Using SevenNet 0.13.0 and SevenNet-0+D3(BJ), the volume per atom is calculated for candidates from a set of 12 crystals of space group P3m1, one at a time, until a value within 0.700 Å³ of 32.964 Å³ is found. Each candidate is listed with its mean atomic mass, which does not need to be calculated.

| candidate | mean atomic mass (u) |
|---|---|
| ZnCdHgTe3 | 127 |
| GaAlP2 | 40 |
| WMoTe2S2 | 100 |
| W2Te2SeS | 122 |
| GaAlN2 | 31 |
| GaAlAs2 | 62 |
| YAlInN3 | 45 |
| Ga2Tl2TeSe3 | 114 |
| YGa3N4 | 44 |
| Sn3Se5S | 87 |
| TiSn3Se4S4 | 71 |
| Ga3InSe2S2 | 68 |

For crystals of space group P3m1, earlier results indicate that mean atomic mass and volume per atom mostly rise together: a higher mean atomic mass goes with a larger volume per atom. This relation is used to select candidates.

Candidate 1: Ga3InSe2S2. Calculated volume per atom: 24.423 Å³. The value is too low. Ga2Tl2TeSe3, with its higher mean atomic mass of 114 u, is calculated next and yields 29.016 Å³. Below target. Selecting a higher mean atomic mass: ZnCdHgTe3, mean atomic mass 127 u, result 32.488 Å³. The search is complete: the crystal sought has been identified after three runs.